For SrBiAsO6 (P312), the biaxial strain in the (0001) plane is to be found at which the band gap equals 3.241 eV within 0.050 eV. To this end, a series of calculations is performed in VASP with rMGGAC. Prior to these calculations, the crystal structures were relaxed with HSE06. Runs were possible at -2.4, -1.2, 0, +1.2 and +2.4 % only, and the discussion below is confined to these settings.

Beginning at +1.2 %, the first run returns 2.515 eV. As the value falls short of the target and the direction of change is not yet known, a second run is carried out at -1.2 %. It gives 3.025 eV. A straight line through the last two results reaches the target at about -2.2 %. The nearest available setting is -2.4 %, which gives 3.263 eV. With this result, the target of 3.241 eV is met within the tolerance, and the search concludes after three runs.